Finding the strain along [0001] under uniaxial stress that gives AlBN2 (R3m) the wanted volume per atom

Using PBEsol in CP2K 2026.2, we look for the strain along [0001] under uniaxial stress at which AlBN2 (R3m) reaches a volume per atom of 8.302 Å³, allowing 0.006 Å³ either way. The available settings are -1, -0.5, 0, +0.5 and +1 %, and no others can be run.

At 0 %, the first calculation gives 8.271 Å³.

Running +0.5 % next gives 8.300 Å³. The choice of side comes from the fact that stretching a crystal usually gives it more volume, and the value before it was too low. This falls inside the tolerance, so the search is finished.